Screening crystals with the rock-salt structure by Debye temperature

Which of 10 crystals with the rock-salt structure had a Debye temperature of 156 K, within 10 K? We calculated one candidate after another with r2SCAN in VASP. The table gives the mean atomic mass of each candidate, known in advance.

```json
[
  {"candidate": "LaTe", "mean atomic mass (u)": 133},
  {"candidate": "InAs", "mean atomic mass (u)": 95},
  {"candidate": "CeO", "mean atomic mass (u)": 78},
  {"candidate": "SrS", "mean atomic mass (u)": 60},
  {"candidate": "HgSe", "mean atomic mass (u)": 140},
  {"candidate": "InN", "mean atomic mass (u)": 64},
  {"candidate": "ScAs", "mean atomic mass (u)": 60},
  {"candidate": "AlN", "mean atomic mass (u)": 20},
  {"candidate": "BaSe", "mean atomic mass (u)": 108},
  {"candidate": "CdTe", "mean atomic mass (u)": 120}
]
```

Among crystals with the rock-salt structure, earlier results had shown that the Debye temperature was mostly lower where the mean atomic mass was higher. We used this to pick candidates.

For the first candidate, ScAs, the Debye temperature came out as 425 K. This was too high, so the next candidate had a higher mean atomic mass: InAs, at 95 u. It gave 255 K. A linear estimate from the last two results gave a mean atomic mass of about 115 u. The closest remaining candidate was CdTe (120 u), which gave 195 K. The linear estimate pointed to a mean atomic mass of about 136 u. Among the remaining candidates, LaTe was nearest with 133 u, and it gave 196 K. Contrary to the rule of thumb, LaTe took the result further from the target. The mean atomic mass alone did not decide the outcome, and we continued. Since the result was too high, we chose HgSe, with a higher mean atomic mass of 140 u. It gave 161 K. With this result the crystal was identified, and the search was complete.